At what pressure does the lattice parameter a of YS (rock salt) reach 5.5012 Å, within 0.0020 Å? Calculations with r2SCAN in VASP 6.6.1 were used to find out. Bear in mind that we can only look at 0, 0.5, 1 and 1.5 GPa, since those are the settings for which runs can be done here.

At 0 GPa, the starting point, the result is 5.5232 Å.
The value so far is too high. Since pressure usually shortens the lattice parameters, the next setting to try is 0.5 GPa, which gives 5.5142 Å.
A straight-line estimate through the last two runs lands at about 1.22 GPa. Since 1 GPa is the nearest available setting, that was run next, giving 5.5053 Å.
The direction was right, but the step fell short. The next run, at 1.5 GPa, gives 5.4966 Å.
Neither 1 GPa nor 1.5 GPa gives a result within the tolerance, although these two neighbours enclose the target of 5.5012 Å. A straight line between their results reaches the target near 1.24 GPa. The best available setting is 1 GPa, which gives 5.5053 Å.

For reference, here are the runs from this entry in the order in which they were done.

```
pressure (GPa)   a (Å)
0               5.5232
0.5             5.5142
1               5.5053
1.5             5.4966
```